For CoCuAg (P3m1), the biaxial strain in the (0001) plane was sought at which the density equalled 10.44 g/cm³ to within 0.03 g/cm³. The density was calculated with PBEsol using Quantum ESPRESSO. Runs were possible only at the following settings: -4.5, -3, -1.5 and 0 %.

A first calculation was carried out at 0 % and gave 9.84 g/cm³. The current value was too low, and because stretching a crystal usually lowers its density, the search turned to the side this implied. At -1.5 % the result was 10.03 g/cm³. From a linear estimate based on the last two runs, the target was expected at about -4.7 %. The next run, at -4.5 %, gave 10.44 g/cm³. This met the target of 10.44 g/cm³ within the tolerance, and no further runs were made.